**The biaxial strain in the (001) plane that gives PtSi (Pnma) a chosen volume per atom**

At which biaxial strain in the (001) plane does the volume per atom of PtSi (Pnma) reach 14.7 Å³? A deviation of 0.1 Å³ is allowed. The runs use PET-OMat-S in UPET 0.3.1. The settings at which a calculation may be performed are restricted to -4.5, -3, -1.5 and 0 %.

Start at 0 %. The result is 15.3 Å³. So far the result was too high. It is known that stretching a crystal usually gives it more volume. That pointed to −1.5 % as the next setting. The run gave 15.1 Å³. A straight line through the last two runs reaches the target at about −4.5 %. The nearest available setting is −4.5 %. It gives 14.7 Å³. The run at −4.5 % gives 14.7 Å³. This meets the target of 14.7 Å³. The search took three runs.